What we want is the pressure at which ErGa3 (Cu3Au type) has a lattice parameter a of 4.0871 Å, give or take 0.0100 Å. To find it, we run AM05+U calculations in VASP 6.6.1. Our options for the calculation are 0, 5, 10 and 15 GPa. Any answer has to be one of these.

We start at 0 GPa and get 4.1681 Å. We are too high at this point. The physics helps here: pressure usually shortens the lattice parameters. So we move to 10 GPa, and that gives 4.0279 Å. Drawing a straight line through these two points, the target falls at roughly 5.8 GPa. We go to 5 GPa, the closest setting we can use, and get 4.0902 Å. That is within the tolerance, so we stop.